# Finding the share of Ta replaced by Nb that gives NaTaO3 (cubic perovskite) a target density

The goal is the share of Ta replaced by Nb that brings the density of NaTaO3 (cubic perovskite) to 6.618 g/cm³, within 0.100 g/cm³. We calculate with PBE in SIESTA 5.4.2. The data set contains runs at 0, 33.3, 66.7 and 100 % only.

Starting at 100 %, the calculation gives 4.314 g/cm³. The search opens at the extreme setting, and the result falls short of the target. Settings on one side are all that is left, and the next run, at 33.3 %, yields 5.872 g/cm³.

From a linear estimate through the last two points, the target lies near 1 %. We take 0 %, the nearest setting, and get 6.654 g/cm³. This value falls within the tolerance of the target, so the search ends here after three runs.